Which strain along [001] under uniaxial stress brings the volume per atom of Si11Sn (Cm) to 21.33 Å³, give or take 0.01 Å³? The answer comes from PBE calculations in VASP 6.6.1. No values are stored for settings other than -2.25, -1.5, -0.75 and 0 %.

Starting at 0 % gives a value of 21.52 Å³. The value so far is too high. Since stretching a crystal usually gives it more volume, the next run uses −0.75 %, which gives 21.43 Å³. By a linear estimate from the last two runs, the target lies at about −1.58 %. Running at −1.5 %, the nearest available setting, gives 21.33 Å³. With the target of 21.33 Å³ met within the tolerance, the search ends.